To find a crystal with a substitution energy of 3.44 eV, within 0.20 eV, among 10 nitrogen-doped crystals, we calculate the substitution energy of the candidates one by one, with PBEsol in the unnamed plane-wave code. From earlier calculations we already know the change in volume per atom of every candidate. They are collected here.

| candidate | crystal structure | defect | change in volume (%) |
|---|---|---|---|
| Ba2LaRuO6 | R-3 | N-doped, cell of 30 atoms | 0.35 |
| MgCdSeS | Pmm2 | N-doped, cell of 32 atoms | −3.13 |
| ZrTa5C6 | P-3m1 | N-doped, cell of 48 atoms | −0.13 |
| TiSiC2 | P3m1 | N-doped, cell of 48 atoms | −0.45 |
| Y2BiO2 | I4/mmm | N-doped, −0.75% biaxial strain in the (001) plane, cell of 25 atoms | 2.20 |
| ZrSiC2 | P3m1 | N-doped, cell of 48 atoms | −0.39 |
| BaRuO3 | R-3m | N-doped, cell of 30 atoms | 0.12 |
| Ti3SiC2 | P6_3/mmc | N-doped, cell of 48 atoms | −0.38 |
| Al3In5Sb6P2 | Pm | N-doped, cell of 32 atoms | −3.69 |
| Ta3NbO10 | Amm2 | N-doped, cell of 28 atoms | 1.64 |

Earlier results for nitrogen-doped crystals show that those with a larger change in volume per atom mostly have a higher substitution energy, and this guides the choice.

The first candidate is N-doped BaRuO3, and its substitution energy comes out as 2.27 eV. That is too low, so we turn to a crystal with a larger change in volume per atom: N-doped Ba2LaRuO6, whose change in volume per atom is 0.35 %. It gives 3.62 eV. With this crystal the target of 3.44 eV is met, and the search ends after two runs.